For ScInN2 (Pmn2_1), the minimum direct gap depends on strain along [001] under uniaxial stress. The aim is a value of 1.91 eV, within 0.01 eV. The calculations are done with r2SCAN in the unnamed plane-wave code. The settings at which a calculation may be performed are restricted to 0, +0.8, +1.6 and +2.4 %.

Start at 0 %. The result is 1.93 eV. The first value was too high. It came from a setting at the end of the range. Every other setting lies on the same side. We try +0.8 % and get 1.90 eV. This is within the tolerance. The search ends here. The runs can be interpolated. They place the exact value of 1.91 eV near +0.533 %.